## The strain along [001] under uniaxial stress that gives HfTi3O8 (P2) a chosen density

The target is a density of 5.833 g/cm³ for HfTi3O8 (P2), within 0.004 g/cm³. The setting to vary is strain along [001] under uniaxial stress. Each run uses PBEsol in Quantum ESPRESSO. The settings at which a calculation may be performed are restricted to -2, -1, 0, +1 and +2 %.

A first calculation at 0 % gives 5.853 g/cm³. So far the result was too high. It is known that stretching a crystal usually lowers its density. That pointed to +2 % as the next setting. The run gave 5.810 g/cm³. Draw a straight line through the last two results. It meets the target near +0.9 %. The closest setting is +1 %, which gives 5.831 g/cm³. The value is close enough to the target. No further runs are needed.